## Tuning the density of GaAl3As4 (P-43m) by biaxial strain in the (111) plane

I ask at which biaxial strain in the (111) plane the density of GaAl3As4 (P-43m) reaches 4.29 g/cm³, within 0.01 g/cm³, and answer it with revPBE+D3(BJ) calculations in CP2K. Calculations can be done at -2.25, -1.5, -0.75 and 0 % and at no other settings.

The run at −2.25 % comes first and gives 4.34 g/cm³. With the value too high at this point, I use the fact that stretching a crystal usually lowers its density. Accordingly I run −1.5 % next, which gives 4.29 g/cm³. This is within the tolerance, so I stop here.